The aim was to find, among 11 crystals that contain gallium, a crystal whose shear modulus is 15 GPa to within 1 GPa. Each candidate was calculated separately using MACE-MPA-0 in MACE. From earlier calculations, the formation energy is already available for all candidates:

```
candidate	structure	formation energy (eV/atom)
GaSbSe3	Cc	-0.3837
Ga2CuAuO4	P-6m2	-1.3720
Al5Ga3Au4	P-42m	-0.3522
Ga2In3As3N2	Cm	-0.0940
ScGaCu2O4	P-31m	-1.9587
LaGaInNi	Cmmm	-0.5279
YGa5N6	Cm	-0.6146
Al3Ga4InO12	R3	-2.3603
Ga2Ge2O7	C2/c	-1.8863
MgGa2Sb2	R-3m	-0.1509
Ga6Sb5As	P3m1	-0.1763
```

Among crystals that contain gallium, a higher formation energy has generally gone together with a lower shear modulus in earlier results. The selection here is guided accordingly. For the first candidate, YGa5N6, the shear modulus comes out as 49 GPa. The value is too high. Moving to a higher formation energy, the next candidate was MgGa2Sb2, with −0.1509 eV/atom, and it gave 15 GPa. This crystal is accordingly the one that was being looked for, and no further candidates need to be examined.